At which pressure does the density of In4Te2SeS (Fmm2) reach 6.5 g/cm³, within 0.1 g/cm³? We answer this with calculations using PET-OMAD-S in UPET 0.3.1. The available settings are 0, 1, 2 and 4 GPa. Values between them cannot be run.

The first run, at 0 GPa, gives 6.1 g/cm³.

The next run uses 1 GPa and gives 6.3 g/cm³. This choice follows from two facts: the value so far is too low, and pressure raises the density.

A straight line through the last two runs reaches the target at about 2.0 GPa. The nearest available setting is 2 GPa, and it gives 6.5 g/cm³.

The value is close enough to the target of 6.5 g/cm³, so no further run is needed.